The goal is an electron affinity of 1.71 eV, within 0.07 eV, found among 10 films that contain aluminium. The electron affinity of each candidate is calculated in turn with HSE06@PBE in GPAW. Before the calculations, each structure was relaxed with PBE.

Here is the band gap of each candidate, from earlier calculations.

| candidate | crystal structure | film | band gap (eV) |
|---|---|---|---|
| LaAlO3(100) | I4/mcm | 8.1 Å | 5.5 |
| AlN(10-10) | wurtzite | 10.8 Å | 3.9 |
| AlIn2N3(100) | – | 10 Å, In at the surface | 1.8 |
| AlGa2Sb3(100) | Imm2 | 6.6 Å | 0.6 |
| AlGa2As3(100) | Imm2 | 8.1 Å | 1.8 |
| Al2GaP3(100) | I-4m2 | 5.8 Å | 1.2 |
| Al2SbAs(11-20) | R3m | 8.5 Å | 1.5 |
| AlGa2P3(010) | Imm2 | 11.7 Å | 1.9 |
| AlInSbAs(110) | P222_1 | 13.1 Å | 1.3 |
| GaAlAs2(100) | P-4m2 | 18.3 Å | 1.6 |

In earlier results for films that contain aluminium, the electron affinity was mostly smaller where the band gap was larger. This helps decide which candidate to try. Candidate one is AlGa2As3(100), which gives 3.72 eV. The last result sits above the target. Next comes LaAlO3(100), with its larger band gap of 5.5 eV, and it gives 1.74 eV. This crystal meets the target, and we stop.